## Finding the pressure that gives NiPtSiGe (Pm) the wanted lattice parameter a

Our question is this: which pressure brings the lattice parameter a of NiPtSiGe (Pm) to 5.315 Å, to within 0.005 Å? To find out, we run calculations with SCAN in VASP 6.6.1. For this question, the runs are limited to 0, 5, 10 and 15 GPa. Other settings cannot be computed here.

The calculation at 15 GPa comes first and gives 5.244 Å.

The value so far is too low. Since pressure usually shortens the lattice parameters, the next run uses 5 GPa, and it gives 5.313 Å.

This falls within the tolerance, so the search is finished.